# A hunt through crystals that contain gallium for a given effective electron mass

The task: find, among 11 crystals that contain gallium, a crystal whose effective electron mass comes within 0.010 mₑ of 0.089 mₑ. The unnamed code computes one candidate after the other with PBEsol. Earlier work has calculated the band gap for all candidates. The table lists them.

```json
[
  {"candidate": "AlGa2N3", "structure": "I-4m2", "band gap (eV)": 2.38},
  {"candidate": "AlGa2In2P5", "structure": "I-4m2", "band gap (eV)": 1.32},
  {"candidate": "Sc3AlGa2N6", "structure": "C2/m", "band gap (eV)": 0.31},
  {"candidate": "Al5GaIn2As8", "structure": "I-4m2", "band gap (eV)": 0.90},
  {"candidate": "ScAlGa2O6", "structure": "P1", "band gap (eV)": 3.05},
  {"candidate": "GaInN2", "structure": "Cm", "band gap (eV)": 0.46},
  {"candidate": "LuAl2GaO6", "structure": "Cm", "band gap (eV)": 3.14},
  {"candidate": "GaInCdTe4", "structure": "I-4", "band gap (eV)": 0.93},
  {"candidate": "Zn2GaPN4", "structure": "I-4", "band gap (eV)": 2.43},
  {"candidate": "Al2Ga4AsP5", "structure": "Pmm2", "band gap (eV)": 1.33},
  {"candidate": "SrAlGaGe2O8", "structure": "P3", "band gap (eV)": 3.32}
]
```

Earlier data on crystals that contain gallium suggest that the band gap and the effective electron mass rise together: a larger band gap mostly comes with a larger effective electron mass. The choice of candidates follows this.

The search starts with GaInN2. Its effective electron mass is 0.065 mₑ. Too low. We turn to Al5GaIn2As8, whose band gap is larger at 0.90 eV, and obtain 0.088 mₑ. That matches the target of 0.089 mₑ, and the search ends after two runs.